## Finding the pressure that gives SrTiO3 (cubic perovskite) a chosen mean nearest-neighbour distance

Suppose we need the mean nearest-neighbour distance of SrTiO3 (cubic perovskite) to be 2.1101 Å, within 0.0008 Å. We find the pressure that achieves this by calculating with r2SCAN in the unnamed code at one setting after another. Keep in mind that the search is limited to the settings 0, 1.5, 3 and 4.5 GPa, because runs can only be carried out at these.

To start, we try 3 GPa, which gives 2.1045 Å.

The result so far is too low. Since pressure usually brings the atoms closer together, the next setting should lie on the side that corrects this, so we ran 1.5 GPa, which gave 2.1098 Å. That is close enough to the target of 2.1101 Å, and no further runs were needed. In total the search took two runs.